### Looking for a target Debye temperature among crystals that contain nickel

The goal: among 10 crystals that contain nickel, find a Debye temperature of 231 K. Within 10 K is fine. The Debye temperature comes from SevenNet-l3i5, run in SevenNet, candidate by candidate. The table below shows the volume per atom for each candidate. We have these from earlier calculations.

| candidate | structure | volume per atom (Å³) |
|---|---|---|
| AlNi7 | I4/mmm | 10.985 |
| In2Ni6BiSb | Pmm2 | 16.276 |
| NiIrSi4 | R-3m | 14.614 |
| CoNiRuSi6 | P3m1 | 13.644 |
| CoNiPt2Ge4 | Pm | 15.077 |
| NiPdPt2 | Pmmm | 14.522 |
| Co3NiO6 | R3 | 9.127 |
| AlNiAg | R3m | 15.313 |
| CoNi2WSi8 | P2/m | 13.927 |
| CaZrNi2Sb2 | R3m | 20.664 |

In crystals that contain nickel, earlier results link the two the other way round. A larger volume per atom mostly means a lower Debye temperature. We let that steer the choice.

We start with CoNi2WSi8. Its Debye temperature comes out at 307 K. The value is too high, so we move to a larger volume per atom. We take In2Ni6BiSb (16.276 Å³) and get 204 K. Linear estimate: a volume per atom of about 15.660 Å³. Closest remaining: AlNiAg, at 15.313 Å³. Value: 266 K. Here is where the search stands after three runs. Going by the results and the rule that guided us, the crystal we want should have a volume per atom between 15.313 Å³ and 16.276 Å³. No candidate left to try sits in that window. The closest result was for In2Ni6BiSb, with 204 K.